For GaAlN2 (P-4m2), I searched for the pressure that gives a basal-plane lattice thermal conductivity at 300 K of 181.04 W/(m K) within 3.00 W/(m K), using PBEsol in VASP. There are no runs outside 0, 4, 8, 12 and 16 GPa, so intermediate settings cannot be checked.

A first run at 16 GPa yields 211.85 W/(m K). Too high at the extreme setting means the remaining settings are all on one side. The next run uses 12 GPa and returns 198.41 W/(m K).

From a linear estimate the target lies at about 6.8 GPa, so next is 8 GPa, the closest available. It gives 182.05 W/(m K). The target was 181.04 W/(m K), and this result is within the tolerance, which ends the search.